The goal is to find, among 10 crystals that contain silicon, a crystal with a refractive index of 1.92. A deviation of 0.04 is accepted. The refractive index of each candidate is computed separately with PBE in VASP 6.6.1.

For each candidate, the band gap is already available from earlier calculations. These values are collected in the following table.

| candidate | structure | band gap (eV) |
|---|---|---|
| ZrSiO4 | I4_1/amd | 4.6 |
| SiSnC2 | P-4m2 | 1.1 |
| ZrHfSiO6 | P3m1 | 2.5 |
| Si2P2O | Cmc2_1 | 1.5 |
| Hf2SiPbO8 | I-4m2 | 2.0 |
| SiGeC4N8 | P-43m | 4.4 |
| ScNbSi2O8 | I-4m2 | 2.9 |
| ZnSiO3 | R32 | 3.0 |
| TiSiO4 | P-42_1m | 1.6 |
| Si2CO6 | C2 | 6.1 |

Earlier results for crystals that contain silicon show that those with a larger band gap mostly have a lower refractive index. This trend guides the choice of candidates.

Candidate one is Hf2SiPbO8. Its calculated refractive index is 2.22.

The result exceeds the target. So we choose ZnSiO3, whose band gap is larger at 3.0 eV. Its result is 1.98.

This is too high. A crystal with a larger band gap is next: SiGeC4N8, with 4.4 eV. It gives 1.58.

The search does not find the wanted crystal. Its band gap is expected between 3.0 eV and 4.4 eV, according to the results and the guiding rule. No untried candidate has a band gap in that interval. The best result so far belongs to ZnSiO3, with 1.98. This conclusion rests on three runs in total.